## Finding the biaxial strain in the (010) plane that gives LaSO (Cmce) the wanted band gap

The goal is a band gap of 1.91 eV for LaSO (Cmce), within 0.01 eV. We vary the biaxial strain in the (010) plane and calculate each setting with SCAN in VASP. We can run the calculations only at -3.6, -2.4, -1.2 and 0 %.

Starting at -1.2 %, we obtain 1.94 eV.

Since the value is too high and one point gives no direction, we add a run at 0 %, which yields 1.89 eV. Our runs at -1.2 % and 0 % enclose 1.91 eV, but both miss it by more than the tolerance, and no setting lies between them. We therefore report 0 % as the closest, with 1.89 eV. A linear estimate places 1.91 eV at about -0.5 %.